The target is an in-plane stress of 2.110 GPa for GaInP2 (P3m1), with an accepted deviation of 0.200 GPa. The required biaxial strain in the (0001) plane is found from a series of GFN1-xTB calculations in tblite 0.8.0. Calculations can be performed only at -1.6, -0.8, +0.8 and +1.6 %.

The search is started at -0.8 %, where -1.174 GPa is found. So far the result is too low. It is known that more stretching needs more tensile stress. The search is therefore moved to +1.6 %, and 2.151 GPa is obtained. The search therefore ends, the target of 2.110 GPa having been reached within the tolerance after two runs. For a result of exactly 2.110 GPa, interpolation between the runs gives a setting of approximately +1.570 %.